Using r2SCAN in the unnamed plane-wave code, I look for the strain along [111] under uniaxial stress at which Ga4Sb3P (P-43m) reaches a mean nearest-neighbour distance of 2.473 Å, within 0.002 Å. Available settings: -4.5, -3, -1.5 and 0 %. Calculations at other settings are not possible.

At -1.5 %, the result is 2.497 Å. Result so far: too high. It is known that stretching a crystal usually moves its atoms apart, which points to -3 %. That run gives 2.484 Å.

Fitting a straight line to the last two runs, I expect the target near -4.3 %. The run at -4.5 %, the nearest option, gives 2.472 Å. The search ends at -4.5 %, which gives 2.472 Å, within the tolerance. It took three runs.